Selection by effective electron mass among crystals that contain indium

r2SCAN calculations in VASP are used to identify, among 14 crystals that contain indium, a crystal whose effective electron mass equals 0.254 mₑ within 0.020 mₑ. One candidate is calculated at a time.

Earlier calculations provide the band gap of every candidate, and these values are collected below.

| candidate | band gap (eV) |
|---|---|
| Sc5In3N8 (P3m1) | 1.2 |
| Sc2Ga2InN5 (Immm) | 1.7 |
| AlGaIn2Sb2As2 (P-4m2) | 0.4 |
| Ga6In2SbAsP6 (P1) | 1.0 |
| In2CdSe3S (P1) | 1.5 |
| In3AsP2 (Cc) | 0.7 |
| AlIn2As3 (Imm2) | 0.8 |
| In2Ag2Te3S (C2) | 0.6 |
| ScAlGa4In2As8 (Pm) | 0.5 |
| In4Br3Cl (Cm) | 1.3 |
| ScAlIn2O6 (Cm) | 2.9 |
| Ga2InAsP2 (I-4m2) | 1.2 |
| AlIn6As6P (Cm) | 0.5 |
| In4TeS3 (P2_1) | 1.5 |

The choice of candidates is guided by earlier results for crystals that contain indium, in which those with a larger band gap mostly show a larger effective electron mass.

In3AsP2 is calculated first and gives 0.050 mₑ. A larger band gap is sought next because the value is too low, and In4TeS3, with a band gap of 1.5 eV, gives 0.439 mₑ. As the result is too high, AlIn2As3 is calculated next, its band gap of 0.8 eV being smaller. It yields 0.057 mₑ. Since this result is too low, a crystal with a larger band gap is selected next: In4Br3Cl, with 1.3 eV, which gives 0.259 mₑ. With this value, the target of 0.254 mₑ is reached, and this crystal was taken as the answer after four runs.